The question addressed by these PET-OMAD-S calculations in UPET 0.3.1 is at which biaxial strain in the (111) plane the density of Pd3Sn (Cu3Au type) equals 11.798 g/cm³, within a tolerance of 0.040 g/cm³. Only the settings -3, -1.5, 0, +1.5 and +3 % were available for the runs.

The first run, at 0 %, gives 11.604 g/cm³.

At this point the result is too low. It is known that stretching a crystal usually lowers its density. This points the search toward −3 %, where the value is 12.028 g/cm³.

From the last two runs, a linear estimate puts the target at about −1.4 %. The closest setting available is −1.5 %, and there the result is 11.810 g/cm³.

This meets the target of 11.798 g/cm³ within the tolerance, so the search stops after three runs.